MACE-MPA-0 calculations in MACE 0.3.16 are used to find at which biaxial strain in the (0001) plane the density of Co2Cu (P-3m1) equals 8.64 g/cm³, within 0.03 g/cm³. Calculations can be carried out only at the following settings: -2, -1, 0, +1 and +2 %.

The first run, at -1 %, gives 9.02 g/cm³. At this stage the value is too high. Given that stretching a crystal usually lowers its density, 0 % is the setting to try next, and it gives 8.89 g/cm³.

From a linear estimate through the last two runs, the target lies near +1.9 %. The run at +2 %, the closest available, gives 8.63 g/cm³. Here the result falls within the tolerance, which concludes the search.

Listed in the following table are all runs, in the order they were made.

| strain (%) | density (g/cm³) |
|---|---|
| -1 | 9.02 |
| 0 | 8.89 |
| 2 | 8.63 |